Density among crystals that contain aluminium

The aim is to find, among 12 crystals that contain aluminium, one with a density of 9.8 g/cm³ within 0.2 g/cm³. Candidates are calculated one after the other with LDA in SIESTA 5.4.2. The mean atomic mass of each candidate is already known and is listed below.

| candidate | mean atomic mass (u) |
|---|---|
| AlBP2 (Cm) | 24.9 |
| AlIn5PN5 (P3m1) | 58.5 |
| Sc2AlGa2N5 (R3m) | 32.6 |
| AlCuO2 (R-3m) | 30.6 |
| ScAlCu2 (Heusler) | 49.8 |
| Al5AuW2 (P4/mmm) | 87.4 |
| Al5RuW2 (P4/mmm) | 75.5 |
| AlGaIn3As5 (R3m) | 81.6 |
| RbHf2AlSO5 (Pmmm) | 58.1 |
| Al2GaIn4P7 (R3m) | 57.1 |
| AlH3 (R-3c) | 7.5 |
| Sr2NbAlO6 (Fm-3m) | 39.1 |

The choice is guided by earlier results for crystals that contain aluminium, in which a higher mean atomic mass mostly coincides with a higher density.

The first candidate is RbHf2AlSO5, with a density of 6.2 g/cm³. The result falls short of the target. The next candidate therefore has a higher mean atomic mass: Al5AuW2 (87.4 u), which gives 9.7 g/cm³. The crystal matches the target value 9.8 g/cm³ within the tolerance, which ends the search.